Calculations with PBEsol in GPAW were used to determine at which biaxial strain in the (0001) plane the maximum zone-centre phonon frequency without LO shift of WO3 (P6/mmm) comes to 945.8 cm⁻¹, within 3.0 cm⁻¹. Runs are available at 0, +0.5, +1 and +1.5 % and at no other settings, which means the setting in question can only be one of these.

The first run, at 0 %, gives 966.2 cm⁻¹. The first run sat at one end of the available settings, and its value came out too high. That left settings on one side only, so the search moved to +1 %, which gave 928.9 cm⁻¹. A linear estimate from the last two results places the target near +0.55 %. The closest setting available is +0.5 %, where the value is 947.7 cm⁻¹. Since the value is within the tolerance, the search ends at this run, having used three runs in total.